Our question concerns CoNiSi2 (Pmc2_1): which pressure yields a lattice parameter c of 5.2006 Å within 0.0010 Å? We proceed by running MACE-MPA-0 calculations in MACE. Calculations are available only at 0, 3, 6, 9 and 12 GPa, so the answer has to be one of these settings.

We begin at 6 GPa and obtain 5.1801 Å. Because pressure usually shortens the lattice parameters and the current value is too low, the search moves to 3 GPa. The result there is 5.1895 Å.

From a straight line through the two latest points, the target should lie at roughly -0.5 GPa. A run at 0 GPa, the nearest setting to this, yields 5.2007 Å. Since this is within the tolerance of the target value, the search is complete after three runs.